Matching a wanted mean nearest-neighbour distance among crystals of space group P3m1 that contain sulfur

The search covers 11 crystals of space group P3m1 that contain sulfur. The goal is a mean nearest-neighbour distance of 2.3782 Å, within 0.0100 Å. One by one, candidates get a PBEsol calculation in the unnamed plane-wave code. The mean atomic mass of every candidate is already known. The table lists it.

\begin{tabular}{lr}
\hline
candidate & mean atomic mass (u) \\
\hline
Cd5HgSe3S3 & 91.3 \\
MgZnS2 & 38.5 \\
MgCd5S6 & 64.9 \\
ZnHgSeS & 94.3 \\
Hg4TeSe2S & 140.0 \\
Cd4TeSe2S & 95.9 \\
Cu6TeSeS4 & 59.7 \\
Cd4As2S & 90.2 \\
Zn4TeSe2S & 72.4 \\
Al2AgAuS4 & 60.9 \\
Zn3PbS4 & 66.4 \\
\hline
\end{tabular}

Earlier results give a useful hint, at least for crystals of space group P3m1 that contain sulfur. The mean atomic masses and mean nearest-neighbour distances mostly move together. So a candidate with a higher mean atomic mass likely has a larger mean nearest-neighbour distance.

The first candidate is Hg4TeSe2S. Its mean nearest-neighbour distance comes out at 2.6355 Å. The result is above the target. We turn to a crystal with a lower mean atomic mass: Cd4As2S, at 90.2 u. Its result is 2.5143 Å. Too high. Cu6TeSeS4 has a lower mean atomic mass, namely 59.7 u, so it comes next. It gives 2.2449 Å. A linear estimate puts the ideal mean atomic mass at about 74.8 u. Among those left, Zn4TeSe2S is nearest with 72.4 u. It gives 2.4209 Å. A straight line through the last two results puts the target at a mean atomic mass of about 69.3 u. Of the crystals left, Zn3PbS4 comes closest, at 66.4 u. It gives 2.3774 Å. This is the crystal the search was looking for.